The uniaxial stress of LaCoO3 (Imma) is to be brought to -0.422 GPa, within 0.040 GPa, by choosing the strain along [100] under uniaxial stress. PBE calculations in Quantum ESPRESSO 7.5 are used. Calculations are available only at -1, -0.5, +0.5 and +1 %.

The search starts at +1 %. This gives 0.476 GPa. The last result was too high. In general, more stretching needs more tensile stress. This led to -0.5 % as the next setting, with a result of -0.402 GPa. This is within the tolerance, and the search ended.